**Finding a crystal with a given band gap among crystals of space group C2**

Which of 13 crystals of space group C2 has a band gap of 4.0 eV, within 0.2 eV? We calculated the band gap one candidate at a time with LDA in GPAW. The geometries used here come from earlier relaxations with PBE. Below, each candidate is shown with its known mean atomic mass.

<table>
<tr><th>candidate</th><th>mean atomic mass (u)</th></tr>
<tr><td>Si2SnCO8</td><td>26.2</td></tr>
<tr><td>Te5Se</td><td>119.5</td></tr>
<tr><td>Si2SnO6</td><td>30.1</td></tr>
<tr><td>ScTaGe2Pb2</td><td>130.9</td></tr>
<tr><td>Hf2Nb4B3C2</td><td>71.4</td></tr>
<tr><td>TiSi2O6</td><td>22.2</td></tr>
<tr><td>Al2Ga2Sb3As</td><td>79.2</td></tr>
<tr><td>Si3SnO8</td><td>27.6</td></tr>
<tr><td>K6TaNbO16</td><td>31.9</td></tr>
<tr><td>Zr2GeO6</td><td>39.0</td></tr>
<tr><td>Hf2Nb4C5</td><td>71.7</td></tr>
<tr><td>ZnHg2Te3</td><td>141.6</td></tr>
<tr><td>TiVSi3Ge</td><td>42.6</td></tr>
</table>

Since crystals of space group C2 with a higher mean atomic mass have mostly shown a smaller band gap in earlier results, the candidates are chosen with this in mind.

1. The first candidate is ScTaGe2Pb2, whose band gap comes out as 0.0 eV.
2. The value is below the target, and the next candidate therefore has a lower mean atomic mass. For K6TaNbO16, with 31.9 u, the result is 2.8 eV.
3. Since the result is too low, we chose Si2SnCO8, whose mean atomic mass is lower at 26.2 u, and obtained 2.8 eV.
4. Too low, so a lower mean atomic mass was needed next. TiSi2O6, with a mean atomic mass of 22.2 u, yields 4.1 eV.

That is close enough to the target, 4.0 eV, and the search ends with this crystal after four runs.